The aim is to determine the pressure for which WS2 (P6_3/mmc) attains a basal-plane lattice thermal conductivity at 300 K of 180.93 W/(m K), within a tolerance of 0.60 W/(m K). The calculations are carried out in Quantum ESPRESSO 7.5 with rev-vdW-DF2. Calculations are available only at the following settings: 0, 2, 4 and 6 GPa.

A first calculation at 0 GPa returns 179.76 W/(m K).
At the extreme setting used first, the value was too low. This leaves only the settings on one side to be tried. The run at 4 GPa gives 187.23 W/(m K).
Between 0 GPa and 4 GPa the value passes through the target, so a run at 2 GPa is made in that interval. It returns 182.66 W/(m K).
The target of 180.93 W/(m K) is not reached within the tolerance at any available setting. It falls between the values obtained at 0 GPa and 2 GPa, which are neighbours in the list of settings. The setting 0 GPa gives the nearest value, 179.76 W/(m K), and linear interpolation suggests about 0.8 GPa for the target.